### Searching crystals that contain hafnium for a given formation energy

Take 10 crystals that contain hafnium. We're looking for a formation energy of -0.40 eV/atom, to within 0.06 eV/atom. We compute one candidate at a time, with PBEsol in VASP. The table below shows the mean nearest-neighbour distance for each candidate. We have these from earlier calculations.

| candidate | mean nearest-neighbour distance (Å) |
|---|---|
| Mg4HfN4 (P-43m) | 2.10 |
| HfTiCr2N4 (P2/m) | 2.08 |
| HfTi3Se8 (P-43m) | 2.61 |
| HfSnSe4 (I4_1/a) | 2.63 |
| HfGeSn2O8 (P2/m) | 2.00 |
| HfW2O6 (C2) | 1.91 |
| Hf2ZnHgO6 (R3) | 2.05 |
| BaSrHf2S6 (P-6m2) | 2.68 |
| Hf8Al3Ge (P422) | 2.77 |
| HfS2 (Pca2_1) | 2.50 |

For crystals that contain hafnium, a larger mean nearest-neighbour distance mostly goes with a higher formation energy. That is what earlier results show. So it guides our choice. The first run is HfGeSn2O8, and it gives -2.21 eV/atom. The value is too low, so we move to a larger mean nearest-neighbour distance. We take Hf8Al3Ge (2.77 Å) and get -0.38 eV/atom. So this is the crystal we were looking for.